# How the pressure can bring TaSi4Ge2C3 (P3m1) to a wanted lattice parameter a

To find out at which pressure the lattice parameter a of TaSi4Ge2C3 (P3m1) equals 3.048 Å to within 0.002 Å, a series of rVV10 calculations was run in the unnamed code. Only the settings 0, 0.5, 1 and 2 GPa were available for the runs.

I started with a run at 0 GPa, which gives 3.061 Å. Physics gives a clear hint here: pressure usually shortens the lattice parameters. With the value too high, the next setting to try was 0.5 GPa, and it produced 3.057 Å. From a linear estimate based on the last two runs, the target should be reached at about 1.62 GPa. Running at the nearest available setting, 2 GPa, gives 3.045 Å. The target lies between the results at 0.5 GPa and 2 GPa, so the next run was made at 1 GPa, between the two, and it gives 3.053 Å. Neither 1 GPa nor 2 GPa meets the tolerance, although the target of 3.048 Å lies between their results and the two settings are neighbours. The closest result is 3.045 Å, from 2 GPa. Drawing a straight line between both results gives about 1.62 GPa for the target.